### Matching a wanted bulk modulus across crystals that contain strontium

Goal: a bulk modulus of 71.1 GPa, within 4.0 GPa, among 12 crystals that contain strontium. Candidates are calculated singly with PBEsol in GPAW. From earlier calculations, the candidates have the following mean nearest-neighbour distances:

```
candidate              mean nearest-neighbour distance (Å)
CsSrBrCl2 (P4mm)                                    3.0006
Sr2ZnTeO6 (Fm-3m)                                   2.1071
SrNiO2 (P4/mmm)                                     2.0692
Sr2Ca2AsPBr2 (I4/mmm)                               2.9916
SrPb3F8 (Pm-3m)                                     2.5182
SrScGeH (P-6m2)                                     2.4337
Sr2H2BrCl (P4mm)                                    2.6761
SrCa3O4 (C2/m)                                      2.3869
Sr2SeS (P4/mmm)                                     3.0462
SrZrSeO2 (P4/mmm)                                   2.3725
Sr2ZrHfO6 (P4/mmm)                                  2.2295
SrTi2PbO6 (Pmm2)                                    2.0268
```

For crystals that contain strontium, earlier results link mean nearest-neighbour distance and bulk modulus: where the mean nearest-neighbour distance is larger, the bulk modulus is mostly lower. This trend guides the choice.

1. Starting with Sr2ZnTeO6, the bulk modulus comes out as 141.6 GPa.
2. The result is too high. With a larger mean nearest-neighbour distance of 2.6761 Å, Sr2H2BrCl is next and gives 40.6 GPa.
3. Joining the last two results by a straight line gives a mean nearest-neighbour distance of about 2.5043 Å. Among those left, SrPb3F8, at 2.5182 Å, is nearest. Its result is 75.9 GPa.

The search ends without a match. From the results so far and the rule that guided the search, the wanted crystal should have a mean nearest-neighbour distance between 2.5182 Å and 2.6761 Å. None of the untried candidates falls in that range. The closest result is that of SrPb3F8, with 75.9 GPa.